One by one, 14 sheets that contain hafnium can be calculated with r2SCAN+D3(BJ) in the unnamed plane-wave code. The question is which of them has an ionisation energy of 6.921 eV, within 0.050 eV. The following table lists the band gap of the candidates, known from earlier calculations.

| candidate | form | band gap (eV) |
|---|---|---|
| HfTiSe2S2 | 3 layers | 0.31 |
| Hf3Se5S | 2 layers | 0.96 |
| Hf2SeS3 | single layer | 1.28 |
| ZrHfSn2S8 | single layer | 1.67 |
| Hf3SnSe2S6 | 2 layers | 0.26 |
| HfSe2 | 2 layers | 0.86 |
| HfW2O8 | 2 layers | 4.29 |
| ZrHf2Te2S4 | single layer | 0.83 |
| ZrHfS4 | 2 layers | 1.48 |
| HfSnSeS3 | single layer | 0.36 |
| HfSn3S8 | 2 layers | 1.24 |
| Hf3SeS5 | single layer | 1.41 |
| Zr2Hf3SeS9 | 2 layers | 1.30 |
| Zr3Hf2S10 | single layer | 1.54 |

Within sheets that contain hafnium, earlier results link a larger band gap to a higher ionisation energy in most cases. That link steers the choice.

1. For Hf3SeS5, the first candidate, the result is 6.419 eV.
2. The result is too low. Aiming higher, we pick a candidate with a larger band gap, namely ZrHfSn2S8 with 1.67 eV, and obtain 6.928 eV.

This crystal meets the target, and the search stops here.